# Matching a wanted formation energy among crystals that contain molybdenum

This section looks for one among 11 crystals that contain molybdenum with a formation energy of −0.590 eV/atom, within 0.020 eV/atom. Candidates are calculated one at a time with PBE+D3(BJ) in GPAW.

Earlier calculations give the mean nearest-neighbour distance for every candidate. They are listed below.

```
candidate,structure,mean nearest-neighbour distance (Å)
MoS2,P6_3/mmc,2.40
VMo3Se4S4,P3m1,2.43
TaMo2SnSe8,P-6m2,2.61
TiWMo2Se8,Pm,2.54
Ti2ReMoS8,P3m1,2.41
Mo4Te3Se4S,P3m1,2.56
VMoSe2S2,P-6m2,2.44
TiMoS4,Cm,2.40
ReMoS4,P-6m2,2.40
ReMoSe2S2,C2/m,2.43
MoTeS,P3m1,2.54
```

The choice is guided by earlier results. For crystals that contain molybdenum, those with a larger mean nearest-neighbour distance mostly show a higher formation energy.

The first calculation is for VMoSe2S2. Its formation energy is −0.843 eV/atom.

The result is too low. The next candidate is MoTeS, with a larger mean nearest-neighbour distance of 2.54 Å. It gives −0.591 eV/atom.

So this crystal meets the target of −0.590 eV/atom. The search stops.